The aim is the share of Sn replaced by Hf giving SnS2 (Fd-3m) a density of 5.0 g/cm³, within 0.1 g/cm³, found by PET-MAD-S 1.6 calculations in UPET 0.3.1. The computed data cover only the settings 0, 25, 50, 75 and 100 %.

Run one, at 100 %, gives 5.8 g/cm³.

Since the result at the extreme setting was already too high, the search continues on the one remaining side with 50 %, which gives 5.0 g/cm³.

The target of 5.0 g/cm³ is thus met within the tolerance.